Among 10 crystals that contain aluminium, the task is to find a crystal whose Debye temperature is 471 K to within 10 K. The Debye temperature is calculated with SevenNet-0, in SevenNet, candidate by candidate.

The volume per atom of each candidate, from earlier calculations, is listed below.

```
candidate	structure	volume per atom (Å³)
Ca2TaAlO6	Fm-3m	11.594
ZnAl4CdO8	F-43m	10.327
Y2Al2GaInN6	P1	13.870
Al2PN	P3m1	14.900
Al3SbAs2	I-4m2	25.472
AlInCdO4	R3m	12.736
Ba2LiAlO4	P4/mmm	15.562
NbAlO4	Pbcn	10.388
AlIn2Sb2As	P3m1	32.131
LuScAlInO6	R3	12.835
```

The choice is guided by earlier results for crystals that contain aluminium: where the volume per atom is larger, the Debye temperature is mostly lower. A first calculation, for Al3SbAs2, gives 288 K. That is too low. The next candidate has a smaller volume per atom: Ba2LiAlO4 (15.562 Å³), which gives 350 K. Below target. Next is NbAlO4, whose volume per atom is smaller, at 10.388 Å³. It returns 677 K. The straight line through the two latest results meets the target at a volume per atom near 13.647 Å³. The next candidate, Y2Al2GaInN6 (13.870 Å³), returns 463 K. That matches the target of 471 K within the tolerance, so this is the crystal looked for, found after four runs.